## The strain along [1-100] under uniaxial stress at which Zn5Ga (P-6m2) reaches a given mean nearest-neighbour distance

We seek the strain along [1-100] under uniaxial stress at which Zn5Ga (P-6m2) has a mean nearest-neighbour distance of 2.620 Å, to within 0.004 Å, and determine it with PBEsol calculations in GPAW. Calculations are available only at the following settings: -4.5, -3, -1.5 and 0 %.

We begin at −4.5 % and obtain 2.593 Å. The value so far is too low. Since stretching a crystal usually moves its atoms apart, the next setting lies on the side that corrects this, and it is −1.5 %. It gives 2.646 Å. Drawing a straight line through the last two results, we expect the target at about −3.0 %. The closest setting we can use is −3 %. It gives 2.619 Å. The result meets the target of 2.620 Å within the tolerance, which ends the search after three runs.